This section finds, by PBE+SOC calculations in GPAW, the share of Zr replaced by Y at which the work function of ZrTeSe (sheet) comes within 0.020 eV of 4.862 eV. Lattice parameters and atomic positions come from an earlier relaxation with PBEsol. Calculations are available only at 0, 8.33, 14.29 and 25 %.

The search begins at 25 % with a result of 5.351 eV. The value from the first run, taken at the outermost setting, was too high. This left one side of the range open, and 8.33 % was tried next, with the result 4.987 eV. A straight line through the last two results puts the target near 2.6 %. At 0 %, the nearest setting available, the value is 4.859 eV. This is within the tolerance of the target, and the search ends.